At which share of Si replaced by P does the lattice parameter b of Si3Ge (Cm) come to 3.8856 Å, within 0.0020 Å? This question is addressed by MACE-MPA-0 calculations performed with MACE 0.3.16. The settings considered here are limited to 0, 4.17, 8.33 and 16.67 %.

A first run is performed at 16.67 % and gives 3.8652 Å. With the extreme setting yielding an insufficient value in the first run, the remaining candidates all lie on a single side. The subsequent calculation at 8.33 % returns 3.8729 Å. Moving further in the same direction, to 0 %, is required, as the last step did not go far enough. The result is 3.8954 Å. A straight line through the last two runs reaches the target at approximately 3.6 %. The nearest available setting, 4.17 %, gives 3.8843 Å. Agreement with 3.8856 Å is thus achieved within the tolerance, concluding the search after four runs.